Crystals of space group R-3m that contain molybdenum: which one has the wanted elastic constant C33

The question is which of 9 crystals of space group R-3m that contain molybdenum has an elastic constant C33 of 349.5 GPa, within 5.0 GPa. The elastic constant C33 is calculated with EAM in LAMMPS, one candidate at a time.

For reference, the table gives the mean nearest-neighbour distance of all candidates. The numbers are from earlier calculations.

| candidate | mean nearest-neighbour distance (Å) |
|---|---|
| Ta3Mo2 | 2.7603 |
| TiMo3 | 2.7461 |
| Ta2Mo3 | 2.7380 |
| Ta2W4Mo | 2.7323 |
| W2Mo5 | 2.7252 |
| TiTaW2Mo4 | 2.7510 |
| Ti3Mo2 | 2.7634 |
| TaW6Mo | 2.7528 |
| ZrTaW2Mo4 | 2.7461 |

For crystals of space group R-3m that contain molybdenum, earlier data link mean nearest-neighbour distance and elastic constant C33 in opposite directions. A larger mean nearest-neighbour distance mostly comes with a lower elastic constant C33. The search follows this link. The search starts with TiMo3. The result is 356.6 GPa. This is too high. So a crystal with a larger mean nearest-neighbour distance is next: TaW6Mo, with 2.7528 Å. It gives 479.4 GPa. TaW6Mo did not follow the tendency. Its result is further from the target. The mean nearest-neighbour distance is not the whole story, and the search goes on. To lower the result, a candidate with a larger mean nearest-neighbour distance was selected, namely Ti3Mo2 (2.7634 Å). It gave 268.0 GPa. The linear estimate for the mean nearest-neighbour distance is about 2.7593 Å. Of the remaining crystals, Ta3Mo2 is closest, at 2.7603 Å. The value is 348.8 GPa. This crystal reaches 349.5 GPa within the tolerance. The search stops here.